Selecting from crystals that contain indium by band gap

This brief records a search among 13 crystals that contain indium for a band gap of 1.858 eV (tolerance 0.040 eV). Each candidate is calculated in turn with SIESTA 5.4.2 at the PW91 level. The structures used here are those obtained from an earlier relaxation with PBEsol. The candidates and their mean atomic mass, which is already known, are given below.

| candidate | structure | mean atomic mass (u) |
|---|---|---|
| In2O3 | C2/m | 55.5 |
| Ga2InN3 | P3m1 | 49.4 |
| Cs4Li2GaInCl12 | I4/mmm | 57.8 |
| MnIn4FeO8 | F-43m | 49.9 |
| Ti2InB | P6_3/mmc | 55.3 |
| InNi2Bi | Pmn2_1 | 110.3 |
| In2TeC | R3m | 92.3 |
| ScInN2 | R-3m | 46.9 |
| ScIn3 | Cu3Au type | 97.4 |
| In2Cu3Ag | Amm2 | 88.0 |
| Al2InSbAs2 | Imm2 | 73.4 |
| Sc4AlInN6 | C2/m | 33.8 |
| Al2GaIn2As5 | Cm | 72.8 |

Earlier results for crystals that contain indium show that those with a higher mean atomic mass mostly have a smaller band gap. This relation guides the choice of the next candidate. For the first candidate, Al2InSbAs2, the band gap comes out as 0.650 eV. The last value being too low, ScInN2 follows, with a lower mean atomic mass of 46.9 u. It returns 1.885 eV. This candidate satisfies the target within the tolerance, which completes the search after two runs.